Which of 9 crystals of three elements has an elastic constant C11 of 97.8 GPa, within 8.0 GPa? To answer this, we calculate the elastic constant C11 of one candidate after another with PBE in VASP. Earlier calculations provide the volume per atom for every candidate. These values are collected below.

```
candidate	structure	volume per atom (Å³)
Al5AsP4	I-4	21.357
AlWBi	I4mm	18.937
MoPbO3	cubic perovskite	13.023
SrSnO3	cubic perovskite	13.905
LiNi3C	Pm-3m	10.605
Ni2CuSn	F-43m	13.531
Sc3AlN	Pm-3m	17.267
GaBAs2	P-4m2	18.480
Cs3Br2Cl	P-6m2	48.241
```

Earlier results for crystals of three elements show that those with a larger volume per atom mostly have a lower elastic constant C11. This guides the choice of the next candidate.

1. Starting with GaBAs2, we obtain 177.9 GPa.
2. Too high a value calls for a larger volume per atom. The next candidate is Al5AsP4, at 21.357 Å³, and it yields 130.1 GPa.
3. Since the value is too high, the next candidate should have a larger volume per atom. We choose Cs3Br2Cl (48.241 Å³), which gives 15.2 GPa.

The closest result of the search was 130.1 GPa, obtained for Al5AsP4. It does not complete the exercise, however. The rule applied throughout, combined with the results so far, confines the wanted volume per atom to the interval from 21.357 Å³ to 48.241 Å³, and no untried candidate has a value there. After three runs, the search is ended without a crystal being found.